## Screening crystals of space group Pm that contain selenium by minimum direct gap

The aim is to find, among 12 crystals of space group Pm that contain selenium, one with a minimum direct gap of 1.2 eV, within 0.1 eV. Candidates are calculated one by one with PBEsol in GPAW.

Earlier calculations give the mean nearest-neighbour distance of each candidate:

```
candidate	mean nearest-neighbour distance (Å)
Zn2Cd2TeSe3	2.5090
Zn2Pb2TeSe3	2.5707
Na2Sb2TeSe3	2.8997
MgCd3Te2Se2	2.6541
MgZn2CdSe4	2.4784
Cd4TeSe2S	2.6010
Pb6Te2Se3S	3.0437
Zn2TeSe	2.4861
Cd4TeSeS2	2.5671
Sn4TeSeS2	2.6822
ZnCd3Se4	2.5363
Al2In2SeS3	2.4390
```

Earlier results for crystals of space group Pm that contain selenium show that those with a larger mean nearest-neighbour distance mostly have a smaller minimum direct gap. This guides the choice of candidate.

First: Zn2Cd2TeSe3. Result: 0.7 eV.

That is too low, so the next candidate has a smaller mean nearest-neighbour distance: Al2In2SeS3, at 2.4390 Å. It gives 1.7 eV.

Linear estimate: a mean nearest-neighbour distance of about 2.4740 Å. Nearest remaining candidate: MgZn2CdSe4, at 2.4784 Å. Result: 1.2 eV.

The result lies within the tolerance, so this is the crystal being sought.